# Pressure and the mean nearest-neighbour distance of AuSi4 (Ccce): locating a target value

The task is to find the pressure at which AuSi4 (Ccce) has a mean nearest-neighbour distance of 2.433 Å. A deviation of 0.004 Å is allowed. Each run is a calculation with PET-OMat-S, done in UPET 0.3.1. Calculations are available only at 0, 2.5, 5 and 10 GPa.

The first setting is 5 GPa. The value there is 2.422 Å. The value so far is too low. We know that pressure usually brings the atoms closer together. So the next setting is 2.5 GPa, on the side this points to. It gives 2.440 Å. The search ends without a match. The results for 2.5 GPa and 5 GPa lie on either side of 2.433 Å. Both miss the tolerance. We report 2.5 GPa, which comes closest with 2.440 Å. Drawing a straight line between the two results gives about 3.5 GPa for the target.